## Si3Ge2Sn (P3m1): biaxial strain in the (10-10) plane needed for a given in-plane stress

At which biaxial strain in the (10-10) plane does the in-plane stress of Si3Ge2Sn (P3m1) reach 3.08 GPa, within 0.30 GPa? PBEsol calculations in VASP answer this. The answer is limited to the computed settings, which are -2.4, -1.2, +1.2 and +2.4 %.

The search begins at +1.2 % with a result of 1.62 GPa. The value so far is too low. Since more stretching needs more tensile stress, the next run uses +2.4 %, which gives 3.19 GPa.

This is within the tolerance of the target, and the search ends after two runs. By interpolation between runs, 3.08 GPa corresponds to roughly +2.32 %.